Which of 12 crystals that contain silver has a density of 7.72 g/cm³, within 0.30 g/cm³? We calculate the density for one candidate at a time, using optB86b-vdW in VASP 6.6.1. Below is the known mean atomic mass for each candidate.

```
candidate   structure  mean atomic mass (u)
Ta2Cu3Ag         P3m1                110.07
AgPd3          I4/mmm                106.78
Zr2Cu3Ag         P3m1                 80.16
CoAg          WC type                 83.40
BaAg2As2       I4/mmm                100.58
CoAgSn8          C222                111.65
AlGa2Ag3S6       P31m                 56.87
Cu3Ag          I4/mmm                 74.63
LiAgB2Se4         I-4                 56.54
InAg2        P6_3/mmc                110.19
Ti2Cu3Ag         P3m1                 65.71
Al5Ag            C2/m                 40.46
```

Among crystals that contain silver, a higher mean atomic mass mostly goes with a higher density. This is known from earlier results. It guided my choice.

For LiAgB2Se4, the first candidate, we get 5.07 g/cm³. That value is too low. We move to a higher mean atomic mass and take CoAg, whose mean atomic mass is 83.40 u. The result is 9.82 g/cm³. Fitting a straight line to the last two results, we expect the target at a mean atomic mass of about 71.53 u. The best match left is Cu3Ag, with 74.63 u. This gives 9.46 g/cm³. That value is too high. We move to a lower mean atomic mass and take AlGa2Ag3S6, whose mean atomic mass is 56.87 u. The result is 5.06 g/cm³. A linear estimate from the last two results gives a mean atomic mass of about 67.61 u. Ti2Cu3Ag is the closest of the remaining candidates, with 65.71 u. It gives 7.63 g/cm³. This is within the tolerance. So this crystal is the one, found after five runs.